### Screening crystals of two elements for a given density

This brief looks among 11 crystals of two elements for one with a density of 6.3 g/cm³, with a tolerance of 0.3 g/cm³. Runs use PBE in GPAW 26.7.0, one candidate at a time. For guidance, here is the mean atomic mass of each candidate, known beforehand.

<table>
<tr><th>candidate</th><th>mean atomic mass (u)</th></tr>
<tr><td>NiGe (Pmmn)</td><td>66</td></tr>
<tr><td>TiAl2 (P-3m1)</td><td>34</td></tr>
<tr><td>Cu3Pd (Cu3Au type)</td><td>74</td></tr>
<tr><td>CrN (rock salt)</td><td>33</td></tr>
<tr><td>FeCo3 (P4/mmm)</td><td>58</td></tr>
<tr><td>CrAl3 (Cu3Au type)</td><td>33</td></tr>
<tr><td>Si3As4 (P-43m)</td><td>55</td></tr>
<tr><td>In2Bi (P6_3/mmc)</td><td>146</td></tr>
<tr><td>TaCu (P4/nmm)</td><td>122</td></tr>
<tr><td>GaHg3 (P6_3/mmc)</td><td>168</td></tr>
<tr><td>CeO2 (rutile)</td><td>57</td></tr>
</table>

I rely on a trend from earlier results for crystals of two elements: those whose mean atomic mass is higher mostly have a density that is higher.

Starting with In2Bi, I obtain 8.2 g/cm³.

That is too high, so I turn to a crystal with a lower mean atomic mass: Cu3Pd, at 74 u. It gives 9.5 g/cm³.

The result of Cu3Pd moved away from the target, against the rule of thumb, so the mean atomic mass is not all that counts. A result that high called for a lower mean atomic mass. The next candidate, CrN, with a mean atomic mass of 33 u, gave 6.2 g/cm³.

The result is close enough to 6.3 g/cm³. I take this crystal as the answer.